Which of 11 crystals of space group P1 has a band gap of 6.4 eV within 0.2 eV? To answer this, candidates were calculated one after another using PBE as implemented in GPAW. Structural relaxation had been carried out with PBEsol before the present calculations.

The following table gives the known mean atomic mass for every candidate.

```
candidate,mean atomic mass (u)
TaNbTeSe7,95.4
AlGaIn2Se6,80.0
Na2Ga2SiGe3O12,31.2
HfSi4GeN8,34.0
Ga4InAs2P3,63.6
SiGeN2O,28.9
Si3Sn5,84.7
SiO2,20.0
HfSiGeO6,41.7
Ga6Sb2AsP3,69.1
Ga6Sb2As3P,76.5
```

The choice of the next candidate draws on earlier results for crystals of space group P1, in which a higher mean atomic mass was mostly accompanied by a smaller band gap.

The calculation for HfSiGeO6, the first candidate, gives 4.6 eV.

This is too low, so a crystal with a lower mean atomic mass was chosen next: SiO2, with a mean atomic mass of 20.0 u. It gives 6.5 eV.

This is the crystal sought, identified after two runs.